### A target density among crystals of space group I4/mcm

Among 8 crystals of space group I4/mcm, which one reaches a density of 2.2 g/cm³, within 0.2 g/cm³? We calculate the density with PBE in VASP, candidate by candidate. The candidates and their known mean atomic mass:

| candidate | mean atomic mass (u) |
|---|---|
| Sb2O | 86.51 |
| P | 30.97 |
| LiTiH3 | 11.57 |
| Sc2Ta | 90.29 |
| KSiSe3 | 60.82 |
| Si2C | 22.73 |
| Be2Pd | 41.48 |
| Na2N | 20.00 |

For crystals of space group I4/mcm, mean atomic mass and density tend to rise together. A higher mean atomic mass mostly means a higher density. This trend steers the search.

The first candidate is Sc2Ta. Its density comes out as 6.6 g/cm³. Too high. The next choice is Si2C, whose mean atomic mass is lower, at 22.73 u. Its result is 3.3 g/cm³. We are above the target. We pick a crystal with a lower mean atomic mass. That is LiTiH3, with 11.57 u, and it gives 2.2 g/cm³. The target was 2.2 g/cm³. This crystal meets it, so the search stops here.